Aim: among 10 crystals of space group R3, find one with a mean nearest-neighbour distance of 1.9681 Å, within 0.0200 Å. Candidates are calculated one by one with LDA in VASP. Listed below, the mean atomic mass of every candidate, known beforehand.

```
candidate	mean atomic mass (u)
ScFe2BiO6	46
Li7TaSe6	50
AlGa2InS6	47
Mg2HfGeO6	40
Al5InN6	28
Co3RuSi4	49
Mg2TiGeO6	27
Mg2ZrGeO6	31
NaLiTaNbO6	40
Sc2TiZnO6	30
```

For crystals of space group R3, mean atomic mass and mean nearest-neighbour distance have mostly risen together in earlier results: a higher mean atomic mass, a larger mean nearest-neighbour distance. Candidates are picked accordingly.

Starting with Sc2TiZnO6, the mean nearest-neighbour distance comes out as 1.9463 Å.

A higher mean atomic mass should raise the result. Candidate Mg2ZrGeO6 (31 u) gives 1.9410 Å.

Mg2ZrGeO6 does not follow the rule of thumb: its result is further from the target. Other factors besides the mean atomic mass play a part. Being below the target, this result points to a crystal with a higher mean atomic mass. Mg2HfGeO6, whose mean atomic mass is 40 u, gives 1.9411 Å.

Since the value is below the target, ScFe2BiO6 follows, with its higher mean atomic mass of 46 u. It gives 1.9663 Å.

This crystal is the one sought. Search complete.